## Screening crystals that contain niobium for a given Debye temperature

This section searches 12 crystals that contain niobium for one with a Debye temperature of 572.31 K within 8.00 K. Each candidate's Debye temperature is calculated in turn with MACE-MPA-0, using MACE.

The table below lists the known mean atomic mass of each candidate.

```
candidate,structure,mean atomic mass (u)
NbCoRu2,P4/mmm,88.5
NbCo2Mo,Cmmm,76.7
Rb2TaNbO6,Fm-3m,54.1
Hf3NbO8,Cmmm,63.0
Li2TaNbO6,R-3,38.4
Nb2AsP,P-6m2,72.9
ZrHfTiNbO8,Pmmm,44.9
SrNbRu2Si2,P4mm,73.1
TaNbO4,Cmmm,56.3
Nb4AsP3,Cm,67.4
NbMnC2,P6_3/mmc,43.0
TiNb4N5,I4/mmm,49.0
```

Earlier results for crystals that contain niobium show that those with a higher mean atomic mass mostly have a lower Debye temperature, and this guides the choice of candidates. The first candidate is SrNbRu2Si2, whose Debye temperature comes out at 293.54 K. With the value below the target, a candidate with a lower mean atomic mass is needed, and Li2TaNbO6 (38.4 u) gives 601.64 K. Drawing a straight line through the two latest results gives a mean atomic mass of about 41.7 u. NbMnC2, with 43.0 u, is the nearest of those remaining and gives 618.96 K. NbMnC2 does not follow the expected trend: its result is further from the target. The mean atomic mass alone is therefore not a reliable guide, and the search carries on. Since the result is above the target, TiNb4N5 is chosen next for its higher mean atomic mass of 49.0 u. Its result is 569.86 K. The result is within tolerance of the target, which identifies this as the crystal sought.